Take 12 crystals of space group R3m. We're looking for a maximum zone-centre phonon frequency without LO shift of 656 cm⁻¹, to within 20 cm⁻¹. We compute one candidate at a time, with PBE in VASP. Each candidate has a known bulk modulus from earlier calculations. They are listed below.

| candidate | bulk modulus (GPa) |
|---|---|
| LiGaAsI | 30.27 |
| Ti2InNi2P | 133.44 |
| Ti4SeS7 | 43.88 |
| SnPbSeS | 37.90 |
| Al2TeC | 60.49 |
| LiYTe2 | 18.10 |
| AgSbS2 | 56.09 |
| Mg4TeSe3 | 41.77 |
| Al4P3N | 92.89 |
| BaTiO3 | 94.65 |
| Al5SbAs3P | 64.86 |
| Hg2TeSe | 37.48 |

In crystals of space group R3m, earlier results link the two. A higher bulk modulus mostly means a higher maximum zone-centre phonon frequency without LO shift. We let that steer the choice.

For Mg4TeSe3, the maximum zone-centre phonon frequency without LO shift is 314 cm⁻¹. That's our starting point. The value is too low, so we move to a higher bulk modulus. We take Al4P3N (92.89 GPa) and get 668 cm⁻¹. Good. This is the crystal we wanted.